# Finding the isotropic strain that gives SiGe (CsCl type) a chosen shortest interatomic distance

For SiGe (CsCl type), we searched for the isotropic strain at which the shortest interatomic distance equals 2.72 Å to within 0.01 Å, using PBEsol as implemented in the unnamed plane-wave code. The setting can take only the values -1.71, -0.94, 0, +3.4 and +5.61 %, and no other values were available for the calculations.

At 0 %, the first calculation yields 2.77 Å. Our value is too high. We know that stretching the lattice lengthens the bonds, so the next setting to try is −0.94 %, and it yields 2.75 Å. Fitting a straight line to the last two points gives an estimate of about −2.35 %. The next run is at the nearest available setting, −1.71 %, and gives 2.72 Å. That result lies within the tolerance, so the search stops after three runs.